I search 9 crystals that contain scandium for a bulk modulus of 63 GPa, allowing 3 GPa. One candidate at a time, I compute the bulk modulus with PET-MAD-S 1.6 in UPET.

From earlier calculations, the candidates have the following volumes per atom.

```
candidate     structure  volume per atom (Å³)
Y2Sc2InN5        I4/mmm                 13.05
ScTaH2             Pmmm                 11.29
Sc4C3              R-3m                 16.12
MgSc4ZnSe8        F-43m                 24.34
ScRuB             P-62m                 12.97
ScIn5N6            P31m                 15.42
YScInN3            C2/m                 12.89
Y2ScAl2In3N8         Pm                 11.81
Sc2AlN3          I4/mmm                 10.40
```

Earlier results for crystals that contain scandium show that those with a larger volume per atom mostly have a lower bulk modulus. I use this to choose the next candidate.

My first choice is Sc2AlN3, which gives 201 GPa. To bring the value down I need a larger volume per atom, so I calculate MgSc4ZnSe8 (24.34 Å³) and find 62 GPa. This crystal is the answer, and I need no further candidates.